The question here is at which biaxial strain in the (001) plane the volume per atom of Ni4Si3Ge (Pm) reaches 13.018 Å³, within 0.030 Å³. Calculations with PBE in CP2K 2026.2 are used to answer it. Calculations are available only at the following settings: -1.5, 0, +1.5 and +3 %.

A first calculation at -1.5 % yields 12.445 Å³.
The value so far is too low. Since stretching a crystal usually gives it more volume, the next setting to try is +1.5 %, which gives 12.848 Å³.
A linear estimate from the last two points puts the target near +2.8 %, so we run at +3 %, the closest setting, and obtain 13.020 Å³.
The result lies within the tolerance of the target value, so no further runs are needed.

The table below lists every run described above, in the order in which it was carried out.

| strain (%) | volume per atom (Å³) |
|---|---|
| -1.5 | 12.445 |
| 1.5 | 12.848 |
| 3 | 13.020 |